WMoN2 (P-3m1): locating the strain along [0001] under uniaxial stress that yields a chosen density

Target for this series: a density of 12.542 g/cm³ for WMoN2 (P-3m1), within 0.010 g/cm³, by adjusting the strain along [0001] under uniaxial stress. Calculations are done with PBE in GPAW 26.7.0. It should be recorded that runs were possible at -1.5, 0, +1.5 and +3 % and at no other settings.

Starting at 0 %, the calculation yielded 12.643 g/cm³. Since the value so far is too high and stretching a crystal usually lowers its density, the search continued with +3 %. This run gave 12.449 g/cm³. A linear estimate from the last two results places the target near +1.6 %. The run at +1.5 %, the closest setting available, gave 12.549 g/cm³. The target is thus met within the tolerance, and the search concludes.